To settle which share of W replaced by Mo yields a formation energy of 0.0836 eV/atom for YTaW4 (F-43m), within 0.0010 eV/atom, a series of MACE-MPA-0 calculations was run in MACE. Runs are available at 0, 25, 50, 75 and 100 % and at no other settings.

To begin with, a run at 50 % gives 0.0975 eV/atom. The result lies above the target. To find out which way to go, a second run is made at 25 %, and it gives 0.1024 eV/atom. The result moved the wrong way, and a run on the other side at 100 % gives 0.0833 eV/atom. The result sits close enough to the target to count as a hit, and the search finishes after three runs. Between the runs, the value would hit exactly 0.0836 eV/atom at about 98.9 %.